We search 9 crystals of space group P3m1 for an effective hole mass of 0.488 mₑ, allowing a tolerance of 0.020 mₑ. Each candidate is treated individually with Quantum ESPRESSO 7.5 at the AM05 level. The crystal structures entering these calculations had been optimized with PBEsol. Previously calculated values of the band gap are available for all candidates and are reported in the table that follows.

| candidate | band gap (eV) |
|---|---|
| Ga2InN3 | 0.471 |
| CaZnCdSe3 | 0.963 |
| Mg4TeS3 | 1.448 |
| Zn4TeS3 | 0.305 |
| NaLi5Bi2 | 0.484 |
| LaY3O6 | 4.053 |
| Sc2InN3 | 1.709 |
| NaLi5As2 | 0.782 |
| ZnBeCdSe3 | 1.111 |

Earlier results for crystals of space group P3m1 show that those with a larger band gap mostly also have a larger effective hole mass. This tendency guides the choice of candidates.

For the first candidate, NaLi5As2, the calculation yields 0.441 mₑ.

With the result too low, CaZnCdSe3 is selected for its larger band gap (0.963 eV). Its calculated value is 0.496 mₑ.

Accordingly, this is the crystal in question, and the search ends here.